### Identification of a crystal with a given maximum zone-centre phonon frequency without LO shift among crystals that contain lanthanum

Among 9 crystals that contain lanthanum, one with a maximum zone-centre phonon frequency without LO shift of 412.7 cm⁻¹, within 20.0 cm⁻¹, was sought. The maximum zone-centre phonon frequency without LO shift was calculated for one candidate at a time with MACE at the MACE-MPA-0 level.

The table below gives the previously known mean atomic mass of each candidate.

| candidate | structure | mean atomic mass (u) |
|---|---|---|
| LaZnPt2 | P6_3/mmc | 148.61 |
| La2NiP2Se | P-6m2 | 79.57 |
| LaScO3 | Pmm2 | 46.37 |
| SrLaAgTeO6 | F-43m | 55.80 |
| LaGa2FeO6 | I-42m | 43.02 |
| CaLaTi2O6 | Fm-3m | 37.07 |
| RbLaMg4As4 | P2/m | 62.13 |
| La2ScInO6 | R3 | 53.36 |
| CsLaNi4As4 | C2/m | 80.63 |

Since, for crystals that contain lanthanum, a higher mean atomic mass has mostly been accompanied by a lower maximum zone-centre phonon frequency without LO shift in earlier results, candidates are chosen with this in view.

1. The first candidate was LaScO3, for which a maximum zone-centre phonon frequency without LO shift of 543.6 cm⁻¹ was obtained.
2. The value exceeds the target. Accordingly, SrLaAgTeO6, whose mean atomic mass is higher at 55.80 u, was calculated next and yielded 666.7 cm⁻¹.
3. Against expectation, the value for SrLaAgTeO6 lies further from the target. Evidently the mean atomic mass does not determine the outcome alone. The search was continued. A result above the target was obtained, so La2NiP2Se was selected, having a higher mean atomic mass of 79.57 u. The calculation gave 425.2 cm⁻¹.

This crystal is therefore the one that was sought, and the search is ended.